The aim here is to find the biaxial strain in the (110) plane at which CoSi2 (fluorite) has a mean nearest-neighbour distance of 2.2636 Å, within 0.0020 Å, using PBEsol calculations in Quantum ESPRESSO. Only the settings -2.25, -1.5, -0.75 and 0 % are available for runs in this workflow.

A first calculation at 0 % returns 2.2996 Å.

At this point the result is too high. It is known that stretching a crystal usually moves its atoms apart, so the search moves to −0.75 %, obtaining 2.2881 Å.

Drawing a straight line through the two most recent points suggests about −2.35 %. The closest setting that can be used is −2.25 %, yielding 2.2638 Å.

This meets the target of 2.2636 Å within the tolerance, which concludes the search.